## Determination of the strain along [001] under uniaxial stress at which BaZrO3 (cubic perovskite) attains a target volume per atom

For BaZrO3 (cubic perovskite), the strain along [001] under uniaxial stress giving a volume per atom of 14.57 Å³, with a tolerance of 0.02 Å³, was searched for. The calculations were carried out at the PBEsol level using VASP. Runs are available at -2.4, -1.2, 0, +1.2 and +2.4 % only.

The search was started at 0 %. The result was 14.72 Å³. A value that is too high has been obtained up to this point. Since stretching a crystal usually gives it more volume, the setting -1.2 % is selected next, and the result is 14.61 Å³. Although the change was in the right direction, it was insufficient. A run at -2.4 %, further on, yielded 14.51 Å³. Between -2.4 % and -1.2 %, which are neighbours among the available settings, the target of 14.57 Å³ is passed, but neither of their results falls within the tolerance. The result closest to the target is that of -1.2 %, with 14.61 Å³. By a straight line between the two results, the target would be reached at about -1.7 %.